# Point defects in crystals that contain oxygen: search by substitution energy

The task is to find, among 12 point defects in crystals that contain oxygen, one with a substitution energy within 0.300 eV of 8.130 eV. Each candidate requires a separate HSE06 calculation in the unnamed plane-wave code. Known change in volume per atom of the candidates (earlier calculations):

```
candidate  crystal structure                      defect  change in volume (%)
In2Si2O7                C2/m  Mn-doped, cell of 33 atoms                  −1.7
SrSiO3      cubic perovskite  Ba-doped, cell of 40 atoms                   1.4
Ta2O5                   C2/c  Na-doped, cell of 28 atoms                   4.6
MgTi2O5                 Cmcm   P-doped, cell of 48 atoms                   3.3
Ti4Bi2O11               C2/m   S-doped, cell of 34 atoms                   5.3
Y2Si2O7               P2_1/m   S-doped, cell of 44 atoms                   2.2
Si2N2O                Cmc2_1  Cd-doped, cell of 40 atoms                   2.8
ZnGeO3                   R3c  Cd-doped, cell of 40 atoms                   1.3
SiO2                P4_2/mnm   C-doped, cell of 48 atoms                   1.4
LiNb3O8                 Cmcm  Pb-doped, cell of 48 atoms                   0.0
InCuO2                  R-3m   S-doped, cell of 28 atoms                   3.8
AlAgO2              P6_3/mmc  Co-doped, cell of 32 atoms                  −0.2
```

Rule from earlier results, limited to point defects in crystals that contain oxygen: a larger change in volume per atom mostly goes with a higher substitution energy. This rule guides the choice. Starting with Mn-doped In2Si2O7, the calculated substitution energy is −0.040 eV. Since the value lies below the target, S-doped Y2Si2O7 is chosen for its larger change in volume per atom of 2.2 %. It yields 3.781 eV. The result falls short of the target. The next candidate has a larger change in volume per atom: Na-doped Ta2O5 (4.6 %), giving 13.625 eV. A linear estimate gives about 3.3 % for the change in volume per atom required. Among the candidates not yet calculated, P-doped MgTi2O5 is closest at 3.3 %. Its result is 7.976 eV. With this result the crystal matches the target of 8.130 eV within the tolerance, and the search stops.